Picking a crystal by its transverse speed of sound from crystals of three elements

The question is which of 12 crystals of three elements has a transverse speed of sound of 2.445 km/s, to within 0.070 km/s. To answer it, we calculate the transverse speed of sound candidate by candidate, using r2SCAN in VASP 6.6.1. Earlier calculations give us the volume per atom of every candidate, listed here:

```
candidate         structure  volume per atom (Å³)
CaCdF4               P4/mmm                 13.33
InCuO2                 R-3m                 13.76
BaWO3      cubic perovskite                 13.29
Mg2TeS                   Cm                 27.58
In2BiP                P-4m2                 31.64
CrAgS2                  R3m                 18.29
AlB2As3                Imm2                 16.51
CuInS2                P-4m2                 21.21
MgVO3                  Cmcm                 13.86
Cd4TeS3                P3m1                 27.70
Hf2TeN2               P-3m1                 16.24
Al2SbAs                 R3m                 26.12
```

Here is a helpful pattern from earlier results: among crystals of three elements, the transverse speed of sound mostly falls as the volume per atom rises. So we let the volume per atom guide our choice.

1. Our first candidate, CrAgS2, gives 2.541 km/s.
2. That is too high, so next we try a crystal with a larger volume per atom: CuInS2, whose volume per atom is 21.21 Å³. It gives 2.409 km/s.

We have found our crystal, so the search is finished.